The search seeks, among 11 crystals that contain hafnium, one with a formation energy of −1.7067 eV/atom to within 0.1000 eV/atom, calculating each candidate in turn with r2SCAN in GPAW 26.7.0. Each candidate's mean atomic mass, known in advance, is given below.

\begin{tabular}{lrr}
\hline
candidate & structure & mean atomic mass (u) \\
\hline
Ba3HfTi2O9 & P-3m1 & 55 \\
Hf4AlGaPt2 & Pmmm & 150 \\
HfTiO4 & P2\_1/m & 48 \\
ZrHfPb2O6 & P4mm & 78 \\
Hf3Ge2 & P4/mbm & 136 \\
Hf2TiMoSi4 & Pmmm & 77 \\
Hf2NbC3 & I4/mmm & 81 \\
HfTiO & P2/c & 81 \\
Sr3ZrHf2O9 & P4/mmm & 57 \\
Hf2TiCN2 & I4/mmm & 74 \\
HfC2 & P6/mmm & 68 \\
\hline
\end{tabular}

Candidates are selected according to a trend among crystals that contain hafnium: earlier results show that a higher mean atomic mass mostly goes with a higher formation energy.

Sr3ZrHf2O9 is taken first and gives −3.5928 eV/atom. Since the value is too low, Hf2NbC3 follows, with its higher mean atomic mass of 81 u. The result is −0.9988 eV/atom. A straight line through the last two results puts the target at a mean atomic mass of about 74 u. Of those left, Hf2TiCN2 comes nearest (74 u) and gives −1.6723 eV/atom. This meets the target of −1.7067 eV/atom within the tolerance, so the crystal is the one looked for.